# A search among films that contain iron for a given net spin moment per atom

This page tracks a search through 13 films that contain iron for a net spin moment per atom of 1.645 μB within 0.070 μB, with each candidate calculated separately in SIESTA 5.4.2 at the PBE level. These calculations start from structures that had already been relaxed with PBEsol. The table below collects the density of states near the Fermi level for every candidate, taken from earlier calculations.

```
candidate	crystal structure	film	DOS within 0.2 eV of the Fermi level (states/eV per atom)
CsFe2SiAs(100)	I4mm	7.3 Å	0.76
TlFeNiS2(100)	I-4m2	5.5 Å	0.51
Fe2PdPt(110)	Pmmm	8.7 Å	0.87
Fe2O3(0001)	R-3c	4.4 Å	1.12
Fe2CoNiB2(110)	Fmm2	3.6 Å	0.81
MnFeNi2(100)	I-4m2	3.5 Å	1.15
KFe2As2(101)	I4/mmm	7.1 Å	0.77
RbFe2Bi2(101)	I4/mmm	10.5 Å	0.56
FeSb(10-10)	NiAs type	6.8 Å	1.50
Fe2C(001)	Pnnm	5.6 Å	0.82
AlFeCo2(110)	Heusler	8.0 Å	0.72
FeMoSi2(100)	P2_1	13.9 Å	0.79
Fe3Co2Ni(100)	Cmmm	7.6 Å	0.90
```

For films that contain iron, earlier results suggest that the density of states near the Fermi level and the net spin moment per atom mostly rise together, so those with a higher density of states near the Fermi level tend to have a larger net spin moment per atom. This guides the choice.

The first candidate is MnFeNi2(100), and its net spin moment per atom comes out as 2.091 μB. The target lies below this value. The next crystal should have a lower density of states near the Fermi level, and Fe3Co2Ni(100), at 0.90 states/eV per atom, is chosen. Its result is 2.104 μB. Contrary to the rule of thumb, Fe3Co2Ni(100) takes us further from the target, which shows that the density of states near the Fermi level alone does not decide the outcome. We carry on from here. Because the result is too high, we choose AlFeCo2(110) next, whose density of states near the Fermi level of 0.72 states/eV per atom is lower. Its value is 1.209 μB. A straight line through the last two results puts the target at a density of states near the Fermi level of about 0.81 states/eV per atom. Of the remaining candidates, Fe2CoNiB2(110) comes nearest with 0.81 states/eV per atom, and it gives 0.984 μB. The value for Fe2CoNiB2(110) moved against the expected direction, so the density of states near the Fermi level is not all that counts here. We proceed with the remaining candidates. Because the result is too low, we choose Fe2PdPt(110) next, whose density of states near the Fermi level of 0.87 states/eV per atom is higher. Its value is 1.688 μB. This crystal therefore fulfils the search, which ends after five runs.